Calculations with PBEsol in GPAW, made for one candidate at a time, are used to identify which of 13 crystals of space group F-43m has a Fermi velocity of 8.64 ×10⁵ m/s, within 0.30 ×10⁵ m/s.

Values of the mean nearest-neighbour distance, taken from earlier calculations, are shown for every candidate in the table.

```
candidate,mean nearest-neighbour distance (Å)
LiAlAgAu,2.731
MnGaAgPt,2.687
AlCoCuIr,2.518
AlAgPtRu,2.668
Li2AgSn,2.810
Cd2AgSn,3.026
LiInPtSn,2.848
VAlRe2,2.631
NiCu2Sn,2.585
LiPtRhBi,2.768
MnNiAuGe,2.644
AlNiRhRu,2.546
CaLiPb2,3.295
```

For crystals of space group F-43m, earlier results indicate that the Fermi velocity is mostly higher where the mean nearest-neighbour distance is larger. This trend guides the choice.

First in line is AlNiRhRu. Its calculated Fermi velocity is 2.20 ×10⁵ m/s. Since the result falls short of the target, the next candidate is Cd2AgSn, with a larger mean nearest-neighbour distance of 3.026 Å. Its result is 10.42 ×10⁵ m/s. Joining the last two results by a straight line gives a mean nearest-neighbour distance of roughly 2.922 Å for the target. With a mean nearest-neighbour distance of 2.848 Å, LiInPtSn is the closest of those left, and its result is 8.45 ×10⁵ m/s. The target is met by LiInPtSn, which gives 8.45 ×10⁵ m/s. In total, three runs were needed.